Which of 11 crystals that contain platinum has a Fermi velocity of 6.654 ×10⁵ m/s, within 0.300 ×10⁵ m/s? We calculate the Fermi velocity one candidate at a time with LAK in VASP.

We start from the volume per atom of the candidates, as found in earlier calculations.

```
candidate     structure  volume per atom (Å³)
CoNi2Pt            C2/m                12.722
PtRu3        Cu3Au type                14.496
Pt2Sn            I4/mmm                20.193
PtSb          NiAs type                21.904
AlPt3        Cu3Au type                15.142
PtSn2          fluorite                23.437
Ga2Pt      antifluorite                18.027
NbCo2Pt         Heusler                14.600
FePt3        Cu3Au type                15.337
PtIr3              P2/m                15.372
CoPtSiGe           P4mm                13.881
```

Since earlier results for crystals that contain platinum mostly pair a larger volume per atom with a higher Fermi velocity, we choose candidates accordingly.

1. Our first calculation, for Ga2Pt, yields 11.228 ×10⁵ m/s.
2. The value is above the target. The next candidate should have a smaller volume per atom. CoNi2Pt has 12.722 Å³, and it gives 3.468 ×10⁵ m/s.
3. A linear estimate from the last two points suggests a volume per atom near 14.900 Å³. Of those left, AlPt3, at 15.142 Å³, comes closest and yields 3.884 ×10⁵ m/s.
4. Since the value falls short, we try PtIr3, whose volume per atom is larger at 15.372 Å³. It gives 5.219 ×10⁵ m/s.

The search closes here with no crystal found. Based on the results and the search rule, the wanted crystal should have a volume per atom between 15.372 Å³ and 18.027 Å³. No remaining candidate lies there, and the nearest value came from PtIr3, with 5.219 ×10⁵ m/s.